# Matching a required band gap within crystals that contain aluminium

The task in this entry is to find, among 9 crystals that contain aluminium, one whose band gap is 2.5 eV within 0.1 eV. Each candidate is calculated separately with RPBE in SIESTA 5.4.2. For each candidate, the table gives its mean nearest-neighbour distance from earlier calculations.

| candidate | structure | mean nearest-neighbour distance (Å) |
|---|---|---|
| AlInP2 | R3m | 2.45 |
| Al3Sb2As | Imm2 | 2.59 |
| AlInBi2 | R3m | 2.87 |
| AlBP2 | P3m1 | 2.11 |
| Al2Ni | P-3m1 | 2.50 |
| Al2PN | R3m | 2.05 |
| GaAlN2 | R3m | 1.93 |
| AlGa3Sb4 | R3m | 2.73 |
| Al3SbAsP | P3m1 | 2.49 |

Earlier results for crystals that contain aluminium show that those with a larger mean nearest-neighbour distance mostly have a smaller band gap, and I use this to guide the choice.

A first calculation, for Al2Ni, gives a band gap of 0.0 eV.

Too low. I therefore pick GaAlN2, whose mean nearest-neighbour distance is smaller at 1.93 Å, and obtain 2.6 eV.

With this result the crystal matches the target, and I stop.